The task here is to pick out, from 13 crystals of three elements, one with a volume per atom of 12.7 Å³ to within 0.3 Å³. The volume per atom is calculated one crystal after another, using PBE in Quantum ESPRESSO 7.5. The candidates, with their mean atomic mass, which is known already:

| candidate | mean atomic mass (u) |
|---|---|
| Al2SbAs (P3m1) | 63 |
| TiBiO3 (R3m) | 61 |
| AgRhRu2 (P3m1) | 103 |
| Zr3HfC4 (Cmmm) | 63 |
| Zr2SiGe (Pmmm) | 71 |
| Hf2TiN3 (Immm) | 74 |
| Pt6PbSb (P4/mmm) | 187 |
| Zr3HfO8 (Amm2) | 48 |
| Nb4CN3 (Pmn2_1) | 53 |
| HfSi5N8 (I-4) | 31 |
| AlGa5N6 (P3m1) | 38 |
| ZrHf3O8 (Pmm2) | 63 |
| InCoO3 (P6_3/mmc) | 44 |

The choice leans on earlier results for crystals of three elements, where a higher mean atomic mass has mostly meant a larger volume per atom.

AlGa5N6 goes first and comes out at 11.6 Å³. The result is below the target, so the next candidate should have a higher mean atomic mass. Zr3HfO8 has 48 u and comes out at 11.5 Å³. With Zr3HfO8, the result moved off target despite its mean atomic mass. The search goes on. Since the value is too low, the next candidate is TiBiO3, with a higher mean atomic mass of 61 u. Its result is 12.9 Å³. This crystal fits the target of 12.7 Å³. The search ends here.